# Finding the biaxial strain in the (001) plane at which TiCo (CsCl type) reaches a target density

The question is at which biaxial strain in the (001) plane the density of TiCo (CsCl type) reaches 6.528 g/cm³, within 0.010 g/cm³. This can be answered with calculations using r2SCAN in VASP. The set of settings is fixed at -1.5, -0.75, 0, +0.75 and +1.5 %, and runs outside that set are not possible.

At 0 % the result is 6.654 g/cm³.

Here it helps to recall that stretching a crystal usually lowers its density. The value is currently too high, so the next run uses +1.5 % and gives 6.524 g/cm³.

That falls within the tolerance around the target, which ends the search.

For reference, interpolation between the runs puts exactly 6.528 g/cm³ at about +1.454 %.